Searching crystals that contain sodium for a wanted minimum direct gap

Our task is to find, among 10 crystals that contain sodium, a crystal whose minimum direct gap is 2.8 eV, within 0.2 eV. We use PBEsol in Quantum ESPRESSO 7.5 and calculate one candidate after another. Before these calculations, the crystal structures had been relaxed with a different method, PBE.

The table below lists the mean atomic mass of each candidate, which we already know.

| candidate | structure | mean atomic mass (u) |
|---|---|---|
| NaLaZr2O6 | I-42m | 44.03 |
| NaInTe2 | I4/mcm | 98.25 |
| NaLi2F3 | I4/mmm | 15.64 |
| NaLiTa2O6 | Amm2 | 48.78 |
| NaBiTe2 | R-3m | 121.79 |
| NaAlO2 | R-3m | 20.49 |
| KNa2SbBr6 | P4/m | 68.63 |
| NaGe | I4_1/acd | 47.81 |
| Na2MgC2O6 | R-3 | 17.30 |
| CsNaF2 | R-3m | 48.47 |

Earlier results tell us something useful about crystals that contain sodium: when the mean atomic mass is higher, the minimum direct gap is mostly smaller. This guides which candidate we pick.

For NaLi2F3, the first one we try, the minimum direct gap is 7.2 eV.

That is too high, so next we try a crystal with a higher mean atomic mass: KNa2SbBr6, whose mean atomic mass is 68.63 u. It gives 0.9 eV.

Following a straight line through the two latest results, we want a mean atomic mass near 52.65 u. NaLiTa2O6, with 48.78 u, is the closest one left. It gives 2.9 eV.

This crystal meets the target of 2.8 eV, so no more candidates need to be checked. In total the search took three runs.